To find a crystal among 12 crystals that contain mercury with a transverse speed of sound of 1.93 km/s, within 0.03 km/s, the candidates were calculated one by one with PBE, using GPAW 26.7.0. Values of the mean nearest-neighbour distance for all candidates came from earlier calculations and are shown below.

| candidate | structure | mean nearest-neighbour distance (Å) |
|---|---|---|
| HgS | zinc blende | 2.60 |
| CdHgS2 | P3m1 | 2.58 |
| ZnHgS2 | P3m1 | 2.44 |
| CsHg2 | cubic Laves | 3.65 |
| SrHg | CsCl type | 3.49 |
| HgCdTe2 | P-4m2 | 2.86 |
| HgSe | zinc blende | 2.72 |
| Zn2CdHgS4 | P3m1 | 2.43 |
| Cd2Hg2SeS3 | Pmm2 | 2.59 |
| ZnIn4HgS8 | F-43m | 2.54 |
| CdHgSeS | P3m1 | 2.60 |
| Cd2HgTe2S | P3m1 | 2.71 |

In selecting candidates, I relied on the trend found earlier for crystals that contain mercury: those with a larger mean nearest-neighbour distance mostly showed a lower transverse speed of sound. The search began with CdHgS2, which gave 1.66 km/s. To bring the value up, the search moved to a smaller mean nearest-neighbour distance: Zn2CdHgS4, with 2.43 Å, gave 2.07 km/s. A linear estimate from the last two results put the target near a mean nearest-neighbour distance of 2.48 Å. The closest remaining candidate was ZnHgS2 (2.44 Å), which gave 1.92 km/s. This crystal therefore matched the target of 1.93 km/s, and the search was complete after three runs.